Question: at which strain along [110] under uniaxial stress does the density of BaTiO3 (P4mm) reach 6.056 g/cm³, within 0.004 g/cm³? Calculations with PBEsol in VASP 6.6.1 are used to answer it. Only the following settings can be checked: -2.4, -1.2, 0, +1.2 and +2.4 %.

The first run, at +1.2 %, gives 6.020 g/cm³. Current result: too low. It is known that stretching a crystal usually lowers its density. That points to -1.2 %, which gives 6.064 g/cm³.

Next, 0 %, between -1.2 % and +1.2 %, where the target must lie. It returns 6.044 g/cm³. Between -1.2 % and 0 %, which are adjacent settings, the results straddle the target of 6.056 g/cm³. Neither falls within tolerance, so the search stops with no setting found. -1.2 % comes closest with 6.064 g/cm³, and a straight line between the two results gives roughly -0.7 %.